For YCd (CsCl type), the share of Cd replaced by Hg is varied until the calculated entropy at 298 K equals 49.26 J/(K·mol of atoms) within 0.20 J/(K·mol of atoms). All runs use PBEsol in VASP. Calculations are available only at the following settings: 0, 25, 50, 75 and 100 %.

The search begins at 100 %, which gives 50.30 J/(K·mol of atoms). With the first run at the limit of the range giving too high a value, the remaining settings all lie on one side of it. Of these, 50 % is taken next. The result is 48.11 J/(K·mol of atoms). The linear estimate based on the last two runs is approximately 76 %. The closest setting that can be used is 75 %, and it yields 49.30 J/(K·mol of atoms). This meets the tolerance, and the search is complete after three runs.